# Screening crystals that contain nitrogen by minimum direct gap

The search asks which of 9 crystals that contain nitrogen has a minimum direct gap of 1.9 eV, within 0.1 eV. The minimum direct gap is calculated with PBE+D3 in Quantum ESPRESSO, one candidate at a time. The calculations start from crystal structures that had previously been relaxed with PBEsol. Before any calculation of the target property, the mean atomic mass of every candidate was already available, as listed below.

| candidate | mean atomic mass (u) |
|---|---|
| GaN (wurtzite) | 41.87 |
| Ge2SiN4 (P2_1/m) | 32.77 |
| Ge3N4 (P6_3/m) | 39.13 |
| SiGe5N8 (Pm) | 35.95 |
| Sn3N4 (P6_3/m) | 58.88 |
| Ca3AsN (Pnma) | 41.83 |
| Mg2GeSnN4 (Pc) | 37.00 |
| AlGaIn2N4 (Cm) | 47.80 |
| GaInN2 (R3m) | 53.14 |

Among crystals that contain nitrogen, earlier results indicate that a higher mean atomic mass mostly goes with a smaller minimum direct gap, so the search was steered by the mean atomic mass of each candidate.

The search begins with Ca3AsN, and the calculation gives 0.8 eV. The result is too low. A crystal with a lower mean atomic mass is chosen next, namely Ge2SiN4, with 32.77 u, and the calculation gives 3.0 eV. According to a linear estimate based on the last two results, a mean atomic mass of about 37.30 u should meet the target. Of the remaining candidates, Mg2GeSnN4 lies closest at 37.00 u, and the calculation returns 1.9 eV. This crystal is the one that was looked for, and the search stopped here.